**A step-by-step screen of crystals of four elements for a wanted band gap**

Our question is which of 15 crystals of four elements has a band gap of 1.70 eV, allowing a tolerance of 0.20 eV. We calculate the band gap with PBE in CP2K, one candidate after another.

For each candidate we also know the mean nearest-neighbour distance from previous calculations. These values are collected in the following table.

```
candidate    structure  mean nearest-neighbour distance (Å)
Al2NiCu2Ag3       Amm2                               2.6404
K2TaNbO6         Fm-3m                               2.1719
AlGaN2O8            C2                               1.4603
BaSrZr2O6         Pmm2                               2.2585
CoNiSiGe        Pmn2_1                               2.3107
Ta2CoCuSn2        P3m1                               2.6376
Ta2Nb2WP5         R-3m                               2.4825
LaZrTaO6          P312                               2.0596
MnH4Cl2O2         C2/m                               1.3984
Y2AlGaN4            Pm                               2.0189
TaNbMo2As4         P-1                               2.5586
BaZrGe2O7         Imma                               2.0214
LuBi2ClO4       P4/mmm                               2.4253
CaSnSeO2          Amm2                               2.3714
TiAlCoNi          P4mm                               2.5403
```

A helpful pattern comes from earlier results for crystals of four elements: when the mean nearest-neighbour distance is larger, the band gap is mostly smaller. We use this to decide where to look. We begin with TiAlCoNi, whose band gap comes out as 0.00 eV. That falls short of the target, so we move to a smaller mean nearest-neighbour distance and calculate K2TaNbO6 (2.1719 Å). The result is 1.72 eV. That is close enough to 1.70 eV, which makes this crystal the one we wanted. We needed two runs to find it.